Which of 10 crystals that contain germanium has a minimum direct gap of 7.21 eV, to within 0.20 eV? To answer this, the minimum direct gap is calculated with HSE06@PBE in GPAW 26.7.0 for one candidate at a time. The crystal structures had been relaxed beforehand with PBEsol.

The mean atomic mass of each candidate, already known, is listed in the following table.

```
candidate            mean atomic mass (u)
Si3Ge5 (Cm)                         55.93
Al2Ga2GeO8 (C2/m)                   30.31
Si3GeC2 (C2)                        30.15
SiGe (C2/m)                         50.36
HfGeO3 (P4mm)                       59.82
Si8GeSnC10 (Pm)                     26.81
K2Ge2Br3Cl3 (P-4m2)                 56.95
GeSnO4 (Cmmm)                       42.56
Si3GeO8 (P-4)                       23.74
Ge4Sn2Te3Se3 (Cm)                   95.64
```

The choice is guided by a trend in earlier results for crystals that contain germanium: those with a higher mean atomic mass mostly show a smaller minimum direct gap.

1. Si8GeSnC10 is calculated first and gives 2.01 eV.
2. Being too low, this value points to a crystal with a lower mean atomic mass. Si3GeO8, with 23.74 u, is calculated next and gives 7.11 eV.

Accordingly, this is the crystal that was looked for, and no further candidates need be examined.